The aim here is to find the biaxial strain in the (0001) plane for which GaGe2SbTe5 (P3m1) has a volume per atom of 28.9 Å³, within 0.1 Å³, using rev-vdW-DF2 calculations in Quantum ESPRESSO 7.5. Runs are limited to -1.5, 0, +1.5 and +3 %, and no intermediate settings are available.

We begin at 0 %, which gives 28.3 Å³. Physically, stretching a crystal usually gives it more volume. As the value so far is too low, the next run was made with +3 %, which yields 28.9 Å³. The target value is thus reached within the tolerance, and the search ends at this point.